Finding a target elastic constant C33 among crystals of space group P6/mmm

The aim is to find, among 10 crystals of space group P6/mmm, one with an elastic constant C33 of 142 GPa, within 10 GPa. Candidates are calculated one by one with MACE-MPA-0 in MACE 0.3.16.

The volume per atom of each candidate is known from previous calculations:

| candidate | volume per atom (Å³) |
|---|---|
| YAg3Si2 | 19.1 |
| Cs2Cd3SeN2 | 36.0 |
| EuYAl6Ru4 | 17.5 |
| In2Ni3Ag | 17.3 |
| MgCo6Si6 | 11.9 |
| TaCu2 | 13.9 |
| YZrCo6B4 | 10.5 |
| FeCoSn2 | 17.4 |
| MgB2 | 9.5 |
| LaGa2 | 24.2 |

In earlier results for crystals of space group P6/mmm, the elastic constant C33 is mostly lower when the volume per atom is larger. This is used to choose the next candidate.

Run 1 is FeCoSn2. Its elastic constant C33 is 243 GPa. Too high. The next choice is LaGa2, whose volume per atom is larger at 24.2 Å³. It yields 102 GPa. This is too low, so the next candidate has a smaller volume per atom: YAg3Si2, with 19.1 Å³. It gives 138 GPa. It matches the target of 142 GPa. Search complete after three runs.